Goal: among 12 crystals that contain germanium, find one with a maximum atomic spin moment of 2.983 μB within 0.100 μB. The maximum atomic spin moment is computed with r2SCAN+rVV10 in the unnamed code for one candidate after another. For each candidate, the volume per atom is known from earlier calculations:

```
candidate      structure  volume per atom (Å³)
V2Co4Si3Ge          Amm2                 12.74
Cr2SiGeSe6            R3                 22.29
Cu4SiGeSn2O12         R3                  9.94
Ga2Ni9Ge           P-3m1                 10.95
NiRuGe            P4/nmm                 13.01
GaNi9Ge2           P-3m1                 10.93
ZrFe6Ge4            R-3m                 13.63
Mn3Cd2Re3Ge4        Cmmm                 17.50
Cr2SiGeTe6            R3                 28.14
FeCo3Ge             Cmcm                 11.34
MnCd2Re5Ge4         Cmmm                 17.68
Mn3CdGe2          P6/mmm                 17.16
```

For crystals that contain germanium, earlier results link a larger volume per atom to a larger maximum atomic spin moment in most cases. That guided which candidate I took.

For Cr2SiGeTe6, the first candidate, I get 3.197 μB. Above the target, so next comes Cr2SiGeSe6, whose volume per atom is smaller at 22.29 Å³. It gives 2.964 μB. That is within tolerance of the target, so this is the crystal the search was for.